The study seeks the biaxial strain in the (110) plane at which SiO2 (I-42d) has a Debye temperature of 448.29 K, within 2.00 K. We run PBEsol in Quantum ESPRESSO to find it. Runs are available at -4.5, -3, -1.5 and 0 % and at no other setting.

The first run, at 0 %, gives 478.15 K.

With the first run at an end setting already too high, the search continues in the one direction left open. It tries -1.5 % and obtains 462.61 K.

The linear estimate from the last two runs points to about -2.9 %, so we run at -3 %, the closest available setting. It yields 448.63 K.

The value is close enough to the target, so the search concludes after three runs.